**MgScGaO4 (R3m): locating a target minimum direct gap as a function of biaxial strain in the (0001) plane**

For MgScGaO4 (R3m), the biaxial strain in the (0001) plane yielding a minimum direct gap of 3.261 eV to within 0.006 eV is sought. WC calculations with SIESTA are used for this purpose. Structural relaxation was performed separately, using r2SCAN, before the properties were computed. No settings other than -1.5, 0, +1.5 and +3 % were available for the calculations.

An initial run at +1.5 % yields 3.221 eV.

Being too low, this value is followed by a second run at +3 %, which is needed to determine the direction of change and gives 3.187 eV.

A straight line through the last two runs reaches the target at about −0.3 %. The nearest available setting, 0 %, gives 3.257 eV.

The tolerance is therefore satisfied, and the search was completed after three runs.

All runs described above are listed in the table below in the order in which they were performed.

```
strain (%)  minimum direct gap (eV)
1.5                           3.221
3                             3.187
0                             3.257
```